At which strain along [100] under uniaxial stress does the volume per atom of HfVRe (Imma) reach 16.21 Å³, within 0.01 Å³? Calculations with PBEsol in GPAW answer this. Values are available at -1, 0, +1 and +2 %. Other settings have no entries.

The search begins at 0 %, with a result of 16.28 Å³. The current value is too high. The next setting is −1 %, because stretching a crystal usually gives it more volume. The result is 16.22 Å³. This is close enough to 16.21 Å³. The search is complete.